It was to be determined which of 12 crystals of two elements has a minimum direct gap of 3.4 eV within 0.2 eV. Candidates were calculated one after the other using VASP 6.6.1 at the HSE03 level. All structures had been relaxed previously, using PBE.

For all candidates, the mean atomic mass was known beforehand. The values are given below.

| candidate | mean atomic mass (u) |
|---|---|
| SiC (P-6m2) | 20.05 |
| SiGe (Cm) | 50.36 |
| Y2O3 (R-3c) | 45.16 |
| AlSb (wurtzite) | 74.37 |
| Bi2Se3 (Pnma) | 130.97 |
| InN (zinc blende) | 64.41 |
| Ba2Sn (Pnma) | 131.12 |
| Li3As (Fm-3m) | 23.94 |
| HfO2 (fluorite) | 70.16 |
| SiC (zinc blende) | 20.05 |
| SiO2 (P3_121) | 20.03 |
| BeTe (wurtzite) | 68.31 |

In earlier results for crystals of two elements, candidates with a higher mean atomic mass mostly showed a smaller minimum direct gap. The search is directed accordingly.

SiO2 was calculated first, yielding a minimum direct gap of 7.4 eV. The value exceeds the target. Accordingly, AlSb, whose mean atomic mass is higher at 74.37 u, was calculated next and yielded 1.4 eV. Drawing a straight line through the previous two results pointed to a mean atomic mass of about 56.26 u. Among those left, SiGe (50.36 u) was closest. Its result was 1.5 eV. Since the last result was too low, a candidate with a lower mean atomic mass was taken. For SiC (P-6m2) (20.05 u), 3.5 eV was obtained. The target of 3.4 eV is thus met within the tolerance, and the search is concluded after four runs.